### Longitudinal speed of sound among crystals that contain antimony

Out of 13 crystals that contain antimony, which one has a longitudinal speed of sound of 5.0 km/s (within 0.1 km/s)? To find out, we calculated the longitudinal speed of sound for the candidates one after the other, using MACE-MPA-0 in MACE. From earlier calculations we already know the mean nearest-neighbour distance for every candidate. These values are shown here:

```
candidate       structure  mean nearest-neighbour distance (Å)
Si3Sb4              Fd-3m                                 2.67
ScGaInSb3            I4mm                                 2.88
Cd2Sb2O7            Fd-3m                                 2.07
Ga6In2SbAsP6           P1                                 2.43
GaInSb2            Pmn2_1                                 2.73
AlSb          zinc blende                                 2.69
Al4SbP3              Amm2                                 2.41
Al2In2Sb2PN          P3m1                                 2.35
AlIn3Sb3N            P3m1                                 2.55
AuPdBi4Sb4           C222                                 2.91
AlGa2Sb2As             Cm                                 2.57
InBSb2                R3m                                 2.44
NaSbTeSe              R3m                                 3.01
```

Previous results for crystals that contain antimony suggest that the mean nearest-neighbour distance and the longitudinal speed of sound tend to move in opposite directions: a larger mean nearest-neighbour distance mostly means a lower longitudinal speed of sound. We let this guide our choice.

The first candidate is AlGa2Sb2As, and its longitudinal speed of sound comes out as 4.3 km/s. The value is below the target, so we picked Al4SbP3, which has a smaller mean nearest-neighbour distance (2.41 Å). Its result is 6.7 km/s. Following a straight line through the last two points, the target should be at a mean nearest-neighbour distance of roughly 2.52 Å. AlIn3Sb3N (2.55 Å) is the closest remaining candidate, and it gives 3.2 km/s. The linear estimate from the last two results is a mean nearest-neighbour distance of about 2.48 Å. We chose InBSb2, the nearest of those left at 2.44 Å, and got 3.2 km/s. This is lower than we want, so we went to Ga6In2SbAsP6, whose mean nearest-neighbour distance of 2.43 Å is smaller. We get 5.1 km/s. This matches 5.0 km/s within the tolerance, so the search is over.